At which share of Ga replaced by Al does the mean nearest-neighbour distance of GaCo (CsCl type) reach 2.4962 Å, within 0.0010 Å? To answer this I ran calculations with PBE in GPAW 26.7.0. Runs are possible only at the following settings: 0, 25, 50, 75 and 100 %.

The first run, at 50 %, gave 2.4890 Å. The result is too low, but a single run cannot indicate the direction. A second run at 25 % gave 2.4963 Å. As this is within the tolerance, no further runs were needed. The search took two runs in total. An interpolation between the runs puts the setting for exactly 2.4962 Å at about 25.3 %.